Tuning the band gap of Al2AsP (P3m1) by strain along [0001] under uniaxial stress

We determine the strain along [0001] under uniaxial stress for which the band gap of Al2AsP (P3m1) equals 1.493 eV within 0.006 eV, and we do so by running r2SCAN+D3(BJ) calculations in the unnamed plane-wave code. The calculations use crystal structures that we relax beforehand with LDA. Only the settings 0, +1, +2 and +3 % are open to us for calculations.

At +1 %, our first run yields 1.536 eV. Because the result is too high and one run gives no direction, we add a run at +3 %, which yields 1.446 eV.

We fit a straight line to the last two runs and find the target at roughly +2.0 %. Running at +2 %, the nearest available setting, gives 1.494 eV. The search stops here, with three runs in total, because this value matches 1.493 eV closely enough.